Which pressure gives the target lattice parameter c for NiSi (Pnma)

To find out which pressure brought the lattice parameter c of NiSi (Pnma) to 5.60 Å (within 0.01 Å), I did a series of calculations in SevenNet with SevenNet-l3i5. Runs were possible at 0, 3, 6 and 12 GPa and at no other settings.

I started at 12 GPa, which gave 5.51 Å. Since pressure usually shortens the lattice parameters and the current value was too low, the next run went to 6 GPa. That run gave 5.59 Å. That matched the target of 5.60 Å within the tolerance, so I stopped.